This part looks for the biaxial strain in the (001) plane that gives WMoO6 (Cmcm) a minimum direct gap of 0.37 eV, within 0.01 eV. All runs use PBEsol in VASP 6.6.1. Calculations are only available at the following settings: -4.5, -3, -1.5 and 0 %.

To begin with, we calculate at 0 % and get 0.29 eV. A first run at the outermost setting gave a value that was too low. The only way to go from there is toward the other end, so we tried −1.5 % next and got 0.32 eV. Drawing a straight line through the last two results puts the target at about −4.0 %. We run at −4.5 %, the closest setting available, and get 0.42 eV. Following a straight line through the last two runs, the target falls at about −3.0 %. So the next run is at −3 %, the nearest available setting, giving 0.37 eV. We have our answer: −3 %, with a result of 0.37 eV. That took four runs.

Below is the full list of runs described so far, in the order in which they were made.

| strain (%) | minimum direct gap (eV) |
|---|---|
| 0 | 0.29 |
| −1.5 | 0.32 |
| −4.5 | 0.42 |
| −3 | 0.37 |